Which of 17 crystals that contain cadmium has a band gap of 2.983 eV, within 0.100 eV? To answer this, rev-vdW-DF2 calculations in CP2K 2026.2 were run for one candidate at a time. All structures were taken from prior relaxations with PBEsol.

Each candidate's mean atomic mass was available in advance and is tabulated here.

```
candidate    structure  mean atomic mass (u)
CdPb3Te2Se2        R3m                   143
Cd6Te3Se2S        C2/m                   104
Li2CdSnS4       Pmn2_1                    47
Cd3Pb2SeS4        Imm2                    96
CdHgTeSe           R3m                   130
ZnCd2SeS2        I-4m2                    72
ZnCd2Se3          P3m1                    88
CdZnS2          P6_3mc                    60
ZnCd2F6           Immm                    45
CdTiO3             R-3                    42
Cd2Pb2SeS3        P3m1                   102
Zn3Ga2Cd3         Amm2                    84
Cd5TeSe2S2        Imm2                    91
ZnCdSeS            R3m                    72
Li2CdAg          F-43m                    59
ZnCd2Pt         P4/mmm                   121
Mg2Cd3SeS4        Imm2                    59
```

Earlier results for crystals that contain cadmium showed that those with a higher mean atomic mass mostly had a smaller band gap. This trend guided the choice of candidates. For Cd5TeSe2S2, the first candidate, the result was 0.239 eV. The result lay below the target. The next candidate, CdTiO3, had a lower mean atomic mass (42 u) and gave 3.022 eV. The match was found here, after two runs.